### Crystals of two elements: identification of a crystal with a specified maximum zone-centre phonon frequency without LO shift

Target: maximum zone-centre phonon frequency without LO shift of 636.8 cm⁻¹, within 8.0 cm⁻¹, among 12 crystals of two elements. Method PBEsol, program VASP, one candidate per run.

For reference, the volume per atom of each candidate, known from previous calculations, is tabulated here.

```json
[
  {"candidate": "Sc2Se3", "structure": "C2/m", "volume per atom (Å³)": 23.5},
  {"candidate": "EuPb3", "structure": "Cu3Au type", "volume per atom (Å³)": 28.5},
  {"candidate": "Ta3Ga2", "structure": "P4/mbm", "volume per atom (Å³)": 16.2},
  {"candidate": "KI", "structure": "rock salt", "volume per atom (Å³)": 43.1},
  {"candidate": "AuSn", "structure": "NiAs type", "volume per atom (Å³)": 22.5},
  {"candidate": "Th2Al", "structure": "I4/mcm", "volume per atom (Å³)": 27.1},
  {"candidate": "HfSe2", "structure": "rutile", "volume per atom (Å³)": 25.3},
  {"candidate": "CrSb", "structure": "NiAs type", "volume per atom (Å³)": 19.3},
  {"candidate": "AuPt", "structure": "P4/mmm", "volume per atom (Å³)": 16.0},
  {"candidate": "ReC2", "structure": "P6_3/mmc", "volume per atom (Å³)": 9.5},
  {"candidate": "Al3Ag", "structure": "I4/mmm", "volume per atom (Å³)": 16.4},
  {"candidate": "ScSe", "structure": "rock salt", "volume per atom (Å³)": 19.7}
]
```

Among crystals of two elements, earlier results indicate that a larger volume per atom mostly goes with a lower maximum zone-centre phonon frequency without LO shift. The choice of candidates was guided by this.

The search begins with Sc2Se3, which gives 299.6 cm⁻¹. Below target, hence a candidate with a smaller volume per atom: ReC2 (volume per atom 9.5 Å³) gives 639.5 cm⁻¹. This matches the target within the tolerance, and the search ends with this crystal.